This search went through 15 crystals that contain oxygen to find one with a band gap of 7.17 eV, within 0.20 eV, with the band gap obtained for each candidate in turn from r2SCAN calculations in the unnamed plane-wave code. The following table lists the mean atomic mass, already known for each candidate.

```json
[
  {"candidate": "Sc2InCuO4", "structure": "P-6m2", "mean atomic mass (u)": 41.5},
  {"candidate": "Mg6ZnO7", "structure": "R-3m", "mean atomic mass (u)": 23.1},
  {"candidate": "Li6AsPO8", "structure": "Pm", "mean atomic mass (u)": 17.2},
  {"candidate": "PbSbO3", "structure": "cubic perovskite", "mean atomic mass (u)": 75.4},
  {"candidate": "CO2", "structure": "P6_222", "mean atomic mass (u)": 14.7},
  {"candidate": "ZnCd3Hg2O6", "structure": "Cm", "mean atomic mass (u)": 75.0},
  {"candidate": "LiFeAsO4", "structure": "Pnma", "mean atomic mass (u)": 28.8},
  {"candidate": "MgO", "structure": "P6_3/mmc", "mean atomic mass (u)": 20.2},
  {"candidate": "Ba2TaSbO6", "structure": "P4/mmm", "mean atomic mass (u)": 67.3},
  {"candidate": "Hf3Si4GeO16", "structure": "P1", "mean atomic mass (u)": 40.7},
  {"candidate": "Fe2SnPbO6", "structure": "P4/mmm", "mean atomic mass (u)": 53.4},
  {"candidate": "NbAsO4", "structure": "Cmmm", "mean atomic mass (u)": 38.6},
  {"candidate": "Zn7CdO8", "structure": "Amm2", "mean atomic mass (u)": 43.6},
  {"candidate": "K2Na2IClO", "structure": "I4mm", "mean atomic mass (u)": 43.2},
  {"candidate": "ScGaIn2O6", "structure": "P-6m2", "mean atomic mass (u)": 44.0}
]
```

Among crystals that contain oxygen, earlier results indicated that the band gap was mostly smaller where the mean atomic mass was higher. The search was guided by this.

The search began with MgO. Its band gap was calculated as 4.09 eV. Because the last result was too low, CO2, with a lower mean atomic mass of 14.7 u, was calculated next and gave 7.09 eV. This was the crystal we had been looking for, and the search ended there.